Screening crystals of space group P3m1 for a particular elastic constant C13

One at a time, 13 crystals of space group P3m1 are examined with PBE+D3(BJ) in the unnamed plane-wave code to find a crystal whose elastic constant C13 comes to 26 GPa, within 1 GPa. Earlier calculations provide the formation energy of each candidate, as listed below.

| candidate | formation energy (eV/atom) |
|---|---|
| ZrHf2Te3Se3 | -1.08 |
| ScInGeS | -0.71 |
| Sn2Se3S | -0.41 |
| PtSnTe4 | -0.25 |
| Zn2BrCl3 | -1.14 |
| Sn3SeS5 | -0.51 |
| PtTeSe | -0.38 |
| AgSbI4 | -0.40 |
| Hf2Se3S | -1.42 |
| TaBiSe2S2 | -0.43 |
| ZrTeSe | -1.11 |
| HfTeSe | -1.07 |
| TiTeSe | -0.92 |

For crystals of space group P3m1, earlier work suggests a general tendency: where the formation energy is higher, the elastic constant C13 is mostly higher as well. The search makes use of this. Calculated first, Zn2BrCl3 has an elastic constant C13 of 8 GPa. With the value below the target, TaBiSe2S2 is chosen for its higher formation energy of -0.43 eV/atom. Its result is 12 GPa. The last result lies below the target, which points to a crystal with a higher formation energy. PtSnTe4, at -0.25 eV/atom, produces 29 GPa. A linear estimate from the last two results gives a formation energy of about -0.28 eV/atom. PtTeSe is nearest among those left. Its formation energy is -0.38 eV/atom, and it gives 48 GPa. The result for PtTeSe moved away from the target, against the rule of thumb, so the formation energy is evidently not all that counts. The search continues. Since the value is too high, the next candidate should have a lower formation energy. Sn2Se3S, with -0.41 eV/atom, gives 17 GPa. Since the value is too low, the next candidate should have a higher formation energy. AgSbI4, with -0.40 eV/atom, gives 26 GPa. That matches the target of 26 GPa, so this crystal is the one being looked for.